Progress report: searching crystals of space group C2/m for a given shear modulus

This search covers 10 crystals of space group C2/m. The target is a shear modulus of 142.49 GPa, with a tolerance of 6.00 GPa, and I calculate the candidates singly with PET-OMAD-S in UPET.

Before choosing, I collected the formation energy of each candidate from earlier calculations, as shown in the following table.

| candidate | formation energy (eV/atom) |
|---|---|
| Nb4C3N2 | −0.539 |
| CaLaCu4Ge4 | −0.502 |
| Li4AlAgSn2 | −0.257 |
| YSc5N6 | −2.034 |
| Ca6MgAu | −0.158 |
| Na2Ag4S3 | −0.421 |
| CaLi4LaGe4 | −0.551 |
| HfTi2MoC4 | −0.737 |
| Y2C3N6 | −0.881 |
| Hf5Nb2N7 | −1.729 |

I used a trend from earlier results for crystals of space group C2/m. Those with a higher formation energy mostly have a lower shear modulus. The first calculation, for Y2C3N6, gives 45.05 GPa. The value is below the target. I therefore chose Hf5Nb2N7, with its lower formation energy of −1.729 eV/atom, and got 145.01 GPa. With this result, I have found the crystal I was looking for, after two runs.